For MgPbS2 (R3m), the pressure is varied until the band gap reaches 0.747 eV within 0.020 eV. All runs use LDA in SIESTA 5.4.2. The workflow accepts 0, 1.5, 3 and 6 GPa as settings and no others.

Starting at 0 GPa, the run returns 1.082 eV. With the first run at an end of the range and its value too high, only one direction is left to explore. The workflow continues with 1.5 GPa: 0.992 eV.

The linear estimate from the last two runs is about 5.6 GPa. The run at 6 GPa, the closest available setting, gives 0.735 eV. This is within the tolerance of the target, and the search ends after three runs.